One at a time, candidates from 13 crystals of space group C2 are calculated with LDA in GPAW until one shows a volume per atom of 24.18 Å³, within 0.50 Å³.

The search can draw on the mean atomic mass of each candidate, already known and given in the table below.

| candidate | mean atomic mass (u) |
|---|---|
| HfTiSi3Ge | 64 |
| SiGeSe2S2 | 54 |
| SnPbSeS | 109 |
| V2CdCuO7 | 35 |
| SiO2 | 20 |
| ZrTiSi3Ge | 49 |
| V2ZnCdO7 | 36 |
| BaSr2Co3O6 | 49 |
| Nb4AsP3 | 67 |
| Cu2BrN | 55 |
| LaYNb2O8 | 45 |
| TeSe2 | 95 |
| Al2In4B2Sb3As5 | 80 |

Earlier results for crystals of space group C2 show that those with a higher mean atomic mass mostly have a larger volume per atom. This relation guides the choice among the candidates.

First, TeSe2 is calculated. Its volume per atom comes out as 25.12 Å³.

To bring the value down, a crystal with a lower mean atomic mass is needed. Al2In4B2Sb3As5, with 80 u, gives 23.93 Å³.

This crystal meets the target, and the search ends after two runs.